Among 8 crystals that contain carbon, we seek one whose minimum direct gap is 1.733 eV, to within 0.050 eV. Runs in GPAW 26.7.0 with rSCAN give the minimum direct gap candidate by candidate. A prior relaxation with rev-vdW-DF2 supplies the structures used here. The mean atomic mass of every candidate is already known:

| candidate | mean atomic mass (u) |
|---|---|
| GeC (P-6m2) | 42.32 |
| Al2TlPC (P4mm) | 60.27 |
| SiSnC2 (P-6m2) | 42.70 |
| GeC (P6_3/mmc) | 42.32 |
| ZrPbCO (P3m1) | 81.61 |
| SnC (P6_3/mmc) | 65.36 |
| GeSiC2 (P-6m2) | 31.18 |
| SiC (P6_3/mmc) | 20.05 |

Earlier results for crystals that contain carbon show a trend: as the mean atomic mass grows, the minimum direct gap mostly falls. This trend steers the choice of the next candidate.

The first calculation treats Al2TlPC and yields 1.012 eV.

The result stays under the target. The next candidate, GeSiC2, has a lower mean atomic mass (31.18 u) and gives 1.849 eV.

That is too high, so the next candidate has a higher mean atomic mass: GeC (P-6m2), at 42.32 u. It gives 1.750 eV.

This crystal meets the target of 1.733 eV. The search ends after three runs.